### Screening crystals of space group Fm-3m for a target mean nearest-neighbour distance

This search looks for a mean nearest-neighbour distance of 3.1181 Å, within 0.0500 Å, among 11 crystals of space group Fm-3m. Each candidate is calculated in turn, using PBEsol in GPAW 26.7.0.

For all candidates, the mean atomic mass is known in advance:

| candidate | mean atomic mass (u) |
|---|---|
| TiSnF6 | 35.07 |
| TiMnPb2O6 | 61.32 |
| Cs2PtBr6 | 104.48 |
| In2SnF6 | 51.37 |
| Ba2ScTaO6 | 59.66 |
| K2NbSbO6 | 38.89 |
| Cs2NaScI6 | 109.52 |
| ZrC12 | 18.10 |
| Na3As | 35.97 |
| Ag2SnCl6 | 60.79 |
| Rb2MgZnH6 | 26.67 |

Among crystals of space group Fm-3m, a higher mean atomic mass mostly goes with a larger mean nearest-neighbour distance. Earlier results show this, and the search uses it.

First we calculate Cs2PtBr6. The mean nearest-neighbour distance is 2.7647 Å. This is too low. So a crystal with a higher mean atomic mass is next: Cs2NaScI6, with 109.52 u. It gives 3.1417 Å. This crystal is the match. The search took two runs.